Using Quantum ESPRESSO with PBEsol, we change the pressure for Na2O (antifluorite) until its transverse speed of sound lies within 0.007 km/s of 3.759 km/s. You can run the calculation at 0, 2.5, 5 and 7.5 GPa, but at no other setting.

The run at 0 GPa comes first and returns 3.626 km/s.

The first run used an end setting of the range and its result was too low, so only settings on one side remain. The next is 5 GPa, which gives 3.756 km/s.

The result is close enough to 3.759 km/s, and the search ends here.